Question: which of 11 crystals of space group P-3m1 that contain oxygen has an elastic constant C44 of 54.15 GPa, within 3.00 GPa? The elastic constant C44 is calculated with SevenNet-0 in SevenNet 0.13.0, one candidate at a time.

Earlier calculations give the formation energy of each candidate:

```
candidate   formation energy (eV/atom)
Sc2GaInO6                       -2.511
LaLuSc2O6                       -3.548
Hf2CO                           -1.752
Sr3Hf2TaO9                      -3.214
TiNb2O6                         -2.512
YScGa2O6                        -2.717
LuYAl2O6                        -3.311
AlInCu2O4                       -1.542
ScAlIn2O4                       -2.231
Sr3Hf2NbO9                      -3.164
SnSiO4                          -1.861
```

For crystals of space group P-3m1 that contain oxygen, earlier results indicate that the elastic constant C44 is mostly lower where the formation energy is higher. The search uses this to decide which candidate to try. The first candidate is Sr3Hf2TaO9. Its elastic constant C44 is 90.31 GPa. This is too high. The next candidate is TiNb2O6, whose formation energy is higher, at -2.512 eV/atom. It gives 103.26 GPa. The rule of thumb fails for TiNb2O6. Its result lies further from the target. Other things than the formation energy matter too. Search continues. To lower the result, the next crystal has a higher formation energy: AlInCu2O4, at -1.542 eV/atom. Its calculation gives 17.09 GPa. Linear estimate: a formation energy of about -1.959 eV/atom. Nearest remaining candidate: SnSiO4, with -1.861 eV/atom. Result: 17.50 GPa. Below the target. A lower formation energy is needed, so Sc2GaInO6 comes next, with -2.511 eV/atom. Its result is 54.08 GPa. This is the crystal searched for. The search ends.